Adjusting the density of Sc5GaN6 (C2/m) by varying the biaxial strain in the (001) plane

A search was made for the biaxial strain in the (001) plane at which the density of Sc5GaN6 (C2/m) equals 4.711 g/cm³ to within 0.010 g/cm³, using PBEsol as implemented in VASP. Only the settings 0, +1, +2 and +3 % can be examined, as the runs are restricted to these values.

The search begins at 0 %, where the value is 4.785 g/cm³. Because stretching a crystal usually lowers its density, a result that is too high points to the side of the range where +2 % lies, and the run at that setting gave 4.642 g/cm³. A linear estimate based on the two most recent runs places the target near +1.0 %, so the next calculation is made at +1 %, the closest available setting. It yields 4.713 g/cm³. This is close enough to the target of 4.711 g/cm³, and the search ended after three runs.